Target mean nearest-neighbour distance of InTe (I4/mcm): scan over share of In replaced by Ga

The task was to find the share of In replaced by Ga at which the mean nearest-neighbour distance of InTe (I4/mcm) reached 2.9938 Å, within 0.0030 Å. This was answered with calculations using PBEsol in the unnamed plane-wave code. Runs could be carried out only at 0, 25, 50, 75 and 100 %.

The first run, at 100 %, gave 2.8125 Å. The first result, obtained at the end of the available range, was too low. Only one direction was left to search, and 75 % was tried next. It gave 2.8465 Å. The result improved but still missed the target, so the search moved further, to 50 %, giving 2.8624 Å. The change was in the right direction but too small, so we went on to 0 % and obtained 2.9984 Å. Because the runs at 0 % and 50 % lay on either side of the target, the calculation was repeated at 25 %, between them, giving 2.9855 Å. Both 0 % and 25 % were run, and their results bracketed 2.9938 Å without either falling inside the tolerance. The nearer one was 0 %, which gave 2.9984 Å. Joining the two results by a straight line suggested that the target would be met at about 9 %.